The biaxial strain in the (0001) plane at which ZrTiS4 (P-3m1) reaches a target in-plane stress

This section records a search for the biaxial strain in the (0001) plane that brings the in-plane stress of ZrTiS4 (P-3m1) to −1.871 GPa, with a tolerance of 0.400 GPa. All runs use PBE+D3(BJ) in VASP. Calculations are available only at the following settings: -2.4, -1.2, +1.2 and +2.4 %.

Starting at +2.4 %, the result is 3.633 GPa. As the result to date is too high, and because more stretching needs more tensile stress, the search moves to −1.2 %. This gives −2.106 GPa. As this falls within the tolerance, the search is complete. An interpolation between the runs places exactly −1.871 GPa at about −1.05 %.